Calculations with PBEsol+D3 in GPAW are performed on one candidate at a time to find which of 11 crystals of three elements has a band gap of 5.077 eV, within 0.200 eV. Prior to these calculations, the structures were relaxed with PBE+D3(BJ). The mean atomic mass is already known for each candidate and is listed in the following table.

```
candidate	mean atomic mass (u)
AlBAs2 (P-6m2)	46.91
Mg2H2O3 (P-3m1)	14.09
GaCuS2 (P4/mmm)	49.35
Bi3As5O12 (P1)	59.68
Ga2TeSe (R3m)	86.50
MgSnO2 (Pm)	43.75
BPS4 (I222)	28.34
Cu2SbBr (P3m1)	82.19
InClO (Pmmn)	55.42
AlHO2 (Pmmn)	15.00
In2SeS (P-3m1)	85.17
```

Earlier results for crystals of three elements show that those with a higher mean atomic mass mostly have a smaller band gap. This trend was used to guide the choice of candidates.

The search is begun with In2SeS, giving 0.417 eV. This result is too low, so a crystal with a lower mean atomic mass is taken next: AlHO2, with a mean atomic mass of 15.00 u. It gives 4.964 eV. This crystal is therefore the one that was sought, and the search was concluded after two runs.